### Dependence of the volume per atom of ZrHf3O8 (P-42m) on strain along [001] under uniaxial stress

The task is to locate the strain along [001] under uniaxial stress for which the volume per atom of ZrHf3O8 (P-42m) equals 10.746 Å³, with a tolerance of 0.020 Å³. All runs use LDA in VASP. Runs can be carried out at -2, -1, 0, +1 and +2 %, and at no other settings.

Starting at −2 %, the calculation returns 10.442 Å³.

Given that stretching a crystal usually gives it more volume, and that the present value is too low, the setting 0 % follows. Its result is 10.596 Å³.

The last two runs, joined by a straight line, point to roughly +1.9 %. Since +2 % is the nearest setting available, it is calculated next and gives 10.759 Å³.

This lies within the tolerance, and the search ends.